The strain along [1-100] under uniaxial stress is varied until the calculated band gap of BN (P-6m2) comes within 0.01 eV of 4.78 eV. All runs use r2SCAN+rVV10 in VASP. Runs are restricted to the settings 0, +1, +2 and +3 %.

At +3 %, the first run yields 4.72 eV. The value from the first run was too low, and that run already used an extreme setting. So the search can only go one way. +1 % comes next and gives 4.83 eV. A linear estimate from the last two runs places the target near +1.9 %. The closest available setting is +2 %, which gives 4.78 eV. This result lies within the tolerance, and the search ended.